The question is simple: for which strain along [100] under uniaxial stress does the volume per atom of FeNi (P4/mmm) come to 11.202 Å³, within a margin of 0.020 Å³? Calculations with optPBE-vdW in VASP supply the answer. Any answer has to come from a short list, since runs are available at -3, -1.5, 0, +1.5 and +3 % and nowhere in between.

The opening run is made at +3 % and returns 11.557 Å³. At this point the value is too high. It is well established that stretching a crystal usually gives it more volume, so +1.5 % is the sensible next step. It gives 11.475 Å³. The linear estimate from the two latest runs is about -3.5 %. Running at -3 %, the nearest possible setting, gives 11.198 Å³. That lies within the tolerance, and no further runs are needed.